Target maximum zone-centre phonon frequency without LO shift: a search over crystals of four elements

Which of 13 crystals of four elements has a maximum zone-centre phonon frequency without LO shift of 820.7 cm⁻¹, within 20.0 cm⁻¹? The maximum zone-centre phonon frequency without LO shift is calculated one candidate at a time with PET-OMAD-S in UPET. For each candidate, the mean atomic mass is known in advance. The values are:

```
candidate,mean atomic mass (u)
Al2In2Sb3P (R3m),85
Si4GeSn2C5 (Pm),40
In2BAsP2 (Imm2),63
TiTa2VC4 (P2/m),64
SrCuAgGe2 (I-4m2),81
CdSnAsP (R3m),84
CdPbSbP (R3m),118
SrHfCu8Ge2 (Cmmm),77
MgAl4GeN6 (Cm),24
NbWSi2Ge2 (Amm2),80
HfV2CN2 (P3m1),53
Zn4SiPb3As8 (C2),94
HfAlCN (P3m1),58
```

The choice is guided by earlier results for crystals of four elements. In these, the maximum zone-centre phonon frequency without LO shift is mostly lower where the mean atomic mass is higher.

First candidate: In2BAsP2. Result: 697.4 cm⁻¹. The result falls short of the target. We move to HfV2CN2, with a lower mean atomic mass of 53 u, and get 681.3 cm⁻¹. For HfV2CN2, the value moved the wrong way. The mean atomic mass is therefore not the only factor. The search goes on. To bring the value up, a crystal with a lower mean atomic mass is chosen. This is Si4GeSn2C5 (40 u), which gives 816.2 cm⁻¹. This is the crystal sought. The search ends after three runs.